Our task is to find, among 11 crystals of space group P3m1, a crystal whose elastic constant C11 equals 155.7 GPa within 10.0 GPa. Calculations with PET-OMAD-S in UPET are carried out for one candidate at a time. We begin from the values of mean nearest-neighbour distance found in earlier calculations, which are given for each candidate in the table.

| candidate | mean nearest-neighbour distance (Å) |
|---|---|
| BeCd2Se3 | 2.427 |
| GaInSb2N4 | 2.078 |
| Ta2NbSi3C6 | 1.958 |
| Si3Ge | 2.366 |
| TiTaNb2C2 | 2.158 |
| Y3Sc2InP6 | 2.714 |
| ZrWC | 2.180 |
| TiCu | 2.595 |
| AlW2N3 | 1.915 |
| Al3CuPt | 2.483 |
| ZnPbTeSe | 2.662 |

Earlier results for crystals of space group P3m1 show that those with a larger mean nearest-neighbour distance mostly have a lower elastic constant C11. This guides the choice of the next candidate.

For ZnPbTeSe, the first candidate, the elastic constant C11 is found to be 57.1 GPa.

Too low a value calls for a smaller mean nearest-neighbour distance. The next candidate is BeCd2Se3, at 2.427 Å, and it yields 76.1 GPa.

The value lies below the target, which points to a crystal with a smaller mean nearest-neighbour distance. For TiTaNb2C2, with 2.158 Å, the result is 362.8 GPa.

The last two results suggest, on a straight line, a mean nearest-neighbour distance of about 2.352 Å. We therefore calculate Si3Ge, whose mean nearest-neighbour distance of 2.366 Å is the closest remaining, and obtain 149.2 GPa.

The value is within the tolerance of the target, and this crystal is the one sought.